Band gap of Al3InO6 (R3) as a function of biaxial strain in the (0001) plane

To locate the biaxial strain in the (0001) plane that brings the band gap of Al3InO6 (R3) to 3.67 eV (tolerance 0.03 eV), we carried out a series of PBEsol+D3(BJ) calculations with SIESTA 5.4.2. Calculations are available only at the following settings: -2, -1, 0, +1 and +2 %.

At -2 %, the calculation gives 3.78 eV.

Since the initial calculation was performed at the extreme setting and already exceeded the target, the search could continue in one direction only. The setting -1 % was examined next and yielded 3.68 eV.

The tolerance is thus satisfied, and the search terminates after two runs.